Calculations with PBE+D3(BJ) in GPAW are used to identify which of 13 crystals that contain tin has an effective hole mass of 0.854 mₑ, within 0.050 mₑ. The candidates are treated one at a time. Values of the band gap, known from earlier calculations, are tabulated below for all candidates.

| candidate | structure | band gap (eV) |
|---|---|---|
| Mg2SnPbO4 | I4mm | 1.4 |
| Hf2SnSe4S2 | Cm | 0.3 |
| MgSnO2 | P4mm | 1.5 |
| SnPbP2 | R3m | 0.5 |
| Hf3SnSe5S3 | P3m1 | 0.5 |
| SnPbI6 | R3 | 0.6 |
| ZrSnSe2S2 | P-3m1 | 0.3 |
| MgSn5O6 | Pm | 0.9 |
| HfPt2SnS8 | C2/m | 0.5 |
| Zr2Hf2SnS10 | P-3m1 | 0.8 |
| PtSn2SeS5 | Cm | 0.8 |
| Ge3SnS8 | I-42m | 0.9 |
| SnPBr | P3m1 | 0.4 |

Among crystals that contain tin, a larger band gap has mostly gone with a larger effective hole mass in earlier results, and the search makes use of this. The first candidate is HfPt2SnS8, whose effective hole mass comes out as 0.633 mₑ. Since the value is too low, a candidate with a larger band gap follows, namely Zr2Hf2SnS10 with 0.8 eV. The calculation gives 0.709 mₑ. A straight line through the last two results puts the target at a band gap of about 1.4 eV. Of the remaining candidates, Mg2SnPbO4 comes nearest (1.4 eV), and it gives 0.832 mₑ. This crystal is therefore the one sought, and the search ends.